### TiO (P-62m): finding the share of Ti replaced by Zr that gives a chosen lattice parameter c

Which share of Ti replaced by Zr gives TiO (P-62m) a lattice parameter c of 3.2854 Å, within 0.0200 Å? To find out, we ran MACE-MPA-0 calculations in MACE 0.3.16 at several settings. We were able to run the calculations at 0, 16.7, 50, 83.3 and 100 %, and at no other settings.

We begin at 100 %, which yields 3.3735 Å.
The starting setting was at one end of the range, and the value it produced is too high. This leaves only settings on one side to try. We therefore continue with 50 %, which yields 3.1844 Å.
From a straight line through the latest two values, the target falls at roughly 77 %. Running the nearest setting, 83.3 %, gives 3.2789 Å.
This is within the tolerance, and the search ends with three runs in total.